We need the thickness of a film with (0001) faces that brings the density of states near the Fermi level of Lu (hcp) to 2.195 states/eV per atom, within 0.040 states/eV per atom. Runs are made with PBEsol in VASP. The crystal structures were relaxed beforehand with PBE. The calculations cover 5.5, 10.9, 16.4 and 21.9 Å. No other settings are available.

The first run is at 21.9 Å. It gives 2.054 states/eV per atom.

Too low on the first run, which used an end setting. The remaining settings all lie on one side. Next: 16.4 Å. Result: 2.179 states/eV per atom.

The target was 2.195 states/eV per atom. This result is within the tolerance, so the search stops.